Picking a crystal from crystals of space group R3m to match a set minimum direct gap

Question: which of these 11 crystals of space group R3m reaches a minimum direct gap of 1.40 eV, within 0.10 eV? I answer it by calculating candidates one by one with HSE06 in VASP. The structures used here had already been relaxed with PBEsol.

The table lists the mean atomic mass, which I already have for all candidates.

```
candidate	mean atomic mass (u)
Ga3In2As4P	77
AlGaO3	29
MgHgAsBr	95
BeCdSeS	58
ScInO3	42
ZnPbTeSe	120
Zn3Cd2SeS4	63
CdPbTeSe	132
Rb2SeI3Cl3	82
CdPb3Se3S	125
AlBAs2	47
```

I choose using a trend from earlier results for crystals of space group R3m: where the mean atomic mass is higher, the minimum direct gap is mostly smaller. I begin with ZnPbTeSe and get a minimum direct gap of 1.93 eV. Too high. I move to a higher mean atomic mass and choose CdPbTeSe (132 u), which gives 1.32 eV. This crystal meets the requirement, and the search ends.